## Which pressure sets the volume per atom of HfWTe4 (P3m1) to a given value

The aim is the pressure at which HfWTe4 (P3m1) has a volume per atom of 26.44 Å³ (tolerance 0.20 Å³). Runs were done with rev-vdW-DF2 in Quantum ESPRESSO. The setting can only take the values 0, 2, 4 and 6 GPa.

I began at 0 GPa and got 27.76 Å³. The value so far is too high. Since pressure lowers the volume per atom, the next setting to try is 2 GPa, which gives 26.36 Å³. That is within the tolerance of the target, so the search stops here after two runs.